At which biaxial strain in the (010) plane does the density of states near the Fermi level of Ni3Au (Imm2) reach 1.713 states/eV per atom, within 0.004 states/eV per atom? I answer this question with LDA calculations in SIESTA 5.4.2. Before these calculations, I relaxed the crystal structures with PBEsol. For this question, I am limited to 0, +0.5, +1 and +1.5 %.

My first run is at +1.5 %. The result is 1.802 states/eV per atom. Since I began at an extreme setting and the value was too high, every remaining candidate lies on one side of it. I therefore move to +1 % and obtain 1.774 states/eV per atom. Fitting a straight line through the two latest runs, I estimate −0.09 %. At 0 %, the closest setting available, the value is 1.713 states/eV per atom. This is within the tolerance, so the search ends here.